Screening crystals of space group P3m1 that contain phosphorus by band gap

Which of 10 crystals of space group P3m1 that contain phosphorus has a band gap of 1.7 eV, within 0.1 eV? We calculate the band gap candidate by candidate with PBE in FLEUR. Before these calculations, we relax the crystal structures with PBEsol. For each candidate we already know the mean atomic mass, given below:

```
candidate  mean atomic mass (u)
In2PN                      68.7
AlGaInP3                   50.7
TaWMoP3                    92.3
Al2AsP                     40.0
Cd2PCl                     72.8
TaNbMoP3                   77.1
MgZn2AsP                   52.2
ZnSiAsP                    49.8
Ga2InAsP2                  65.2
AlBPN                      20.7
```

Among crystals of space group P3m1 that contain phosphorus, a higher mean atomic mass has mostly gone together with a smaller band gap in earlier results, and the search makes use of this. We begin with TaWMoP3 and find 0.0 eV. Since the result is too low, we go to a lower mean atomic mass: Al2AsP, at 40.0 u, gives 1.7 eV. The value meets the target of 1.7 eV within the tolerance, so this crystal is the one we want.